## Finding the strain along [001] under uniaxial stress that gives In2Au (antifluorite) the wanted transverse strain

For In2Au (antifluorite), I'm looking for the strain along [001] under uniaxial stress that gives a transverse strain of -0.42 % ± 0.04 %, using PBE in GPAW. For this check, the available settings are -1, -0.5, +0.5 and +1 %, so the answer has to come from one of those.

Run 1 at -0.5 % comes out at 0.20 %. A crystal that is stretched in one direction usually shrinks across it. Given that the value is too high, +0.5 % is the sensible next setting, and it gives -0.20 %.

A linear estimate gives about +1.05 %. The closest available setting is +1 %, with -0.39 %. That meets the target of -0.42 % within the tolerance. The search is finished.